### Search among crystals that contain nitrogen for a prescribed band gap

AM05 calculations in SIESTA are used to identify, among 11 crystals that contain nitrogen, a crystal whose band gap equals 4.15 eV within 0.20 eV. One candidate is calculated at a time. Prior to these calculations, all structures were relaxed with PBEsol.

The following table gives the mean atomic mass of each candidate, which is known in advance.

```
candidate     structure  mean atomic mass (u)
YSc3InN5            R3m                  40.9
Zr2HfN3           P-6m2                  67.2
AlGa2N3              Cm                  34.7
ScGaN2           Pmn2_1                  35.7
AlWN2              P3m1                  59.7
Al2Ga3InAsN5         P3                  43.6
Zr6Hf4VAlN12         C2                  62.8
MgSiN2           Pna2_1                  20.1
Y3Sc6GaN10           Pm                  37.3
Al2BN3             P3m1                  17.8
Al5Ga3In2N10         Pm                  35.7
```

Among crystals that contain nitrogen, a smaller band gap has mostly been found together with a higher mean atomic mass in earlier work. The selection is guided accordingly.

The search begins with Y3Sc6GaN10, for which a band gap of 0.22 eV is calculated. The result lies below the target, and the next candidate is therefore Al2BN3, whose mean atomic mass is lower at 17.8 u. A value of 4.27 eV is obtained. The target of 4.15 eV is thus met by this crystal, and no further candidates were examined.